We sought which of 12 films with (100) faces that contain oxygen has an electron affinity of 1.56 eV, within 0.20 eV, calculating the electron affinity one candidate at a time with LDA in GPAW. The crystal structures used in these calculations had previously been relaxed at the PBE level. Earlier calculations provide the band gap for every candidate, as summarized below.

| candidate | crystal structure | film | band gap (eV) |
|---|---|---|---|
| SiGeO4(100) | P-42_1m | 6.5 Å | 2.76 |
| BeO(100) | P4_2/mnm | 7.0 Å | 6.58 |
| ZrO2(100) | P4_2/mnm | 12.3 Å | 3.56 |
| TiO2(100) | P4_2/mnm | 11.6 Å | 1.98 |
| AlGaWO6(100) | P-42_1m | 9.2 Å | 1.30 |
| SnO2(100) | – | 7 Å, O at the surface | 1.48 |
| HfGeO4(100) | I-4m2 | 7.7 Å | 2.50 |
| VAlO4(100) | I-4m2 | 3.7 Å | 2.72 |
| Ga2O3(100) | C2/m | 18.2 Å | 1.88 |
| Li2SO4(100) | P2_1/c | 8.1 Å | 5.79 |
| TiSnPb2O6(100) | I4/m | 11.4 Å | 1.94 |
| Mg5CdO6(100) | C2/m | 13.9 Å | 0.95 |

Earlier results for films with (100) faces that contain oxygen show that those with a larger band gap mostly have a smaller electron affinity. This guides the choice among the candidates. The search starts with AlGaWO6(100), which yields an electron affinity of 6.56 eV. Being too high, this led us to a candidate with a larger band gap, namely Li2SO4(100) (5.79 eV), for which the calculation gives 1.67 eV. As this value agrees with 1.56 eV within the tolerance, this is the crystal sought, and the search ends here.